Screening crystals that contain aluminium for a target band gap

This search covers 11 crystals that contain aluminium and targets a band gap of 1.517 eV within 0.100 eV. The band gap is calculated for each candidate in turn, with MS2 in VASP. Structural relaxation was done separately, with PBE.

For all candidates, the mean atomic mass is known in advance:

| candidate | mean atomic mass (u) |
|---|---|
| Sc4AlGaN6 (Pmmn) | 30.05 |
| YAlSi2O7 (C2) | 25.82 |
| AlAg (R-3m) | 67.43 |
| AlGa4N5 (I-4m2) | 37.59 |
| YAl2 (cubic Laves) | 47.62 |
| Li2AlInW4O16 (C2) | 47.79 |
| NdAlGe (I4_1md) | 81.28 |
| Al12Sb2As9P (Pm) | 53.02 |
| Ba2TaAlSe6 (P4/mmm) | 95.64 |
| BaTiAl2O6 (R32) | 33.52 |
| AlCo2Ag (P-6m2) | 63.18 |

Since earlier results for crystals that contain aluminium mostly pair a higher mean atomic mass with a smaller band gap, we choose candidates accordingly. The first result, for Li2AlInW4O16, is 3.011 eV. The value is above the target. The next candidate should have a higher mean atomic mass. AlAg has 67.43 u, and it gives 0.000 eV. A linear estimate from the last two points suggests a mean atomic mass near 57.53 u. Of those left, Al12Sb2As9P, at 53.02 u, comes closest and yields 1.581 eV. The search ends here, since this crystal is the one that matches 1.517 eV.